### Searching crystals that contain hafnium for a target maximum zone-centre phonon frequency without LO shift

Here 13 crystals that contain hafnium are searched for a maximum zone-centre phonon frequency without LO shift of 443.5 cm⁻¹, within 20.0 cm⁻¹, with one candidate at a time calculated by PET-OMat-S in UPET 0.3.1.

The table below summarises the volume per atom of the candidates, known from earlier calculations.

```
candidate    structure  volume per atom (Å³)
HfNbMo2C2         P3m1                  13.8
ZrHfMo2Si4        Pmm2                  16.4
Zr2HfAl3Ni3       Amm2                  15.9
HfVO4               Cm                  13.6
ZrHf2WC4          C2/m                  12.0
HfFeCo3Ni3        P4mm                  12.0
HfNbSi2           Pmmm                  16.8
YbHfWO6           P4mm                  14.0
Hf3W3CN5          P3m1                  11.1
Hf3WO8            C222                  14.1
HfTi2WSi4           Pm                  15.2
HfSi5N8            I-4                  10.7
Hf2SiPb         Pmn2_1                  21.1
```

Earlier results for crystals that contain hafnium show that those with a larger volume per atom mostly have a lower maximum zone-centre phonon frequency without LO shift, which guides the choice among these candidates. First comes Hf3WO8, with a maximum zone-centre phonon frequency without LO shift of 792.2 cm⁻¹. Next, because the value is too high, comes HfNbSi2, whose volume per atom of 16.8 Å³ is larger. Its result is 370.9 cm⁻¹. Linear estimation from the last two results suggests a volume per atom of about 16.3 Å³. Nearest among those left is ZrHfMo2Si4, with 16.4 Å³, which gives 378.7 cm⁻¹. Next, because the value is too low, comes Zr2HfAl3Ni3, whose volume per atom of 15.9 Å³ is smaller. Its result is 327.6 cm⁻¹. The result for Zr2HfAl3Ni3 went the wrong way, which shows that the volume per atom is not the only thing that counts. The search continues from here. Since the result is too low, the next candidate has a smaller volume per atom. This is HfTi2WSi4, at 15.2 Å³, and it gives 443.9 cm⁻¹. The crystal thus meets the target within the tolerance, and the search ended.